Search over pressure for AlNi (CsCl type), target shortest interatomic distance 2.504 Å within 0.002 Å, using PBE in the unnamed code. Only -2, -1, 0, 3, 7, 15, 30, 50 and 100 GPa are available as settings.

Start at 7 GPa, giving 2.472 Å. Because pressure usually brings the atoms closer together and the current value is too low, 3 GPa is tried next. It gives 2.490 Å. A straight line through the last two runs reaches the target near -0.1 GPa. The nearest available setting is 0 GPa, which gives 2.505 Å. The target of 2.504 Å is met within tolerance, so the search stops here.